## Biaxial strain in its plane as a means of setting the film height of TaSnSe4 (single layer)

The aim here is to find the biaxial strain in its plane for which TaSnSe4 (single layer) has a film height of 3.06 Å, within 0.01 Å, using PBE calculations in GPAW. Runs are limited to -1, 0, +1 and +2 %, and no intermediate settings are available.

The initial calculation at 0 % yields 3.13 Å. Because this is above the target and one run cannot show the trend, a second run at -1 % is needed. It yields 3.16 Å. A linear estimate from the last two results places the target near +2.3 %. We therefore run at +2 %, the closest available setting, and obtain 3.06 Å. The deviation from the target is now within the tolerance. In all, three runs were made.